The target is a volume per atom of 15.05 Å³, within 0.60 Å³. There are 10 crystals of space group I-42m to choose from. Candidates are calculated one by one, using SevenNet-l3i5 in SevenNet. The table lists the mean atomic mass of each candidate. These values are already known.

| candidate | mean atomic mass (u) |
|---|---|
| SrZr2PbO6 | 57.3 |
| NaScZr2O6 | 34.6 |
| KLaHf2O6 | 63.1 |
| NaScHf2O6 | 52.1 |
| NaScTi2O6 | 26.0 |
| ScZr2AgO6 | 43.1 |
| AlGaAg2Se4 | 78.5 |
| YAl2BiO6 | 44.8 |
| Y2ZrPbO6 | 57.2 |
| KAg2SbTe4 | 110.9 |

The choice is guided by earlier results. In crystals of space group I-42m, the mean atomic mass and the volume per atom mostly rise together. A higher mean atomic mass points to a larger volume per atom. NaScZr2O6 is calculated first. The result is 12.99 Å³. The value is too low. The next crystal, ScZr2AgO6, has a higher mean atomic mass: 43.1 u. It gives 12.98 Å³. Against the rule of thumb, ScZr2AgO6 moved the result away from the target. The mean atomic mass is not the only factor. The search continues. Since we're below the target, we try NaScHf2O6, with its higher mean atomic mass of 52.1 u. It gives 12.53 Å³. NaScHf2O6 shows the limits of the guide. Its result is further from the target. The mean atomic mass does not explain everything. The search goes on. A higher mean atomic mass is needed, and SrZr2PbO6 (57.3 u) is calculated next, returning 14.51 Å³. The search ends here. This crystal is the one sought.